Matching a wanted mean nearest-neighbour distance among crystals of space group I4/mcm

Which of 12 crystals of space group I4/mcm has a mean nearest-neighbour distance of 2.88 Å, within 0.04 Å? We calculate the mean nearest-neighbour distance of one candidate at a time with PET-MAD-S 1.6 in UPET.

The search can draw on the mean atomic mass, known for all candidates and listed below.

```
candidate	mean atomic mass (u)
KIF4	40.3
KBrF4	32.5
GaTe	98.7
GaAgTe2	108.2
KSn2Br5	84.5
Zr2Si	70.2
Zr2Ga	84.1
KClF4	25.1
KAlTe2	80.3
KSn2I5	113.9
La5Si3	97.4
NbV4Si3	47.6
```

For crystals of space group I4/mcm, earlier results link the two properties: where the mean atomic mass is higher, the mean nearest-neighbour distance is mostly larger too. That pattern steers the search. Zr2Si goes first, with a mean nearest-neighbour distance of 2.77 Å. The result falls short. The next candidate, KAlTe2, has a higher mean atomic mass of 80.3 u and yields 2.86 Å. This is the crystal the search is after, found after two runs.